**Adjusting the biaxial strain in the (010) plane to obtain a chosen density for SrBiIO2 (Cmcm)**

The aim of this part is to find the biaxial strain in the (010) plane at which the density of SrBiIO2 (Cmcm) reaches 6.65 g/cm³, to within 0.01 g/cm³, using PBEsol calculations in VASP 6.6.1. Only the settings -1, -0.5, 0, +0.5 and +1 % were available for the runs.

At -1 %, the first calculation gives 6.78 g/cm³. Physics gives a clear hint here: stretching a crystal usually lowers its density. With the value too high, the next setting to try was -0.5 %, and it produced 6.74 g/cm³. Drawing a straight line through the last two results, the target would be reached at about +0.62 %. The closest setting available is +0.5 %, and it gives 6.68 g/cm³. A linear estimate from the last two runs puts the target near +1.00 %, so I chose the nearest available setting, +1 %, where the result is 6.65 g/cm³. This is close enough to the target of 6.65 g/cm³, so the search ended after four runs.